The goal is to find, among 11 crystals of space group R3m that contain phosphorus, one with a bulk modulus of 75.8 GPa to within 1.0 GPa. We compute the bulk modulus candidate by candidate, using PBE in the unnamed code. The table below lists the mean nearest-neighbour distance of each candidate, known from earlier calculations.

| candidate | mean nearest-neighbour distance (Å) |
|---|---|
| Al2GaIn2P5 | 2.4169 |
| Ga4P3N | 2.2275 |
| In4P3N | 2.4301 |
| In3BAs2P2 | 2.3847 |
| Al4GaAs4P | 2.4505 |
| Al4In4Sb3AsP4 | 2.4922 |
| B4P3N | 1.8230 |
| Al2Ga2AsP3 | 2.3960 |
| Al4P3N | 2.2006 |
| Ga4SbAsP2 | 2.4385 |
| Al5AsP4 | 2.3917 |

Because earlier results for crystals of space group R3m that contain phosphorus show a larger mean nearest-neighbour distance mostly paired with a lower bulk modulus, the mean nearest-neighbour distance guides which candidate to try. First up is B4P3N, at 180.4 GPa. The value is too high. A crystal with a larger mean nearest-neighbour distance is taken next, Al2Ga2AsP3 (2.3960 Å), and gives 75.8 GPa. So the search is over, since this crystal is the one being looked for.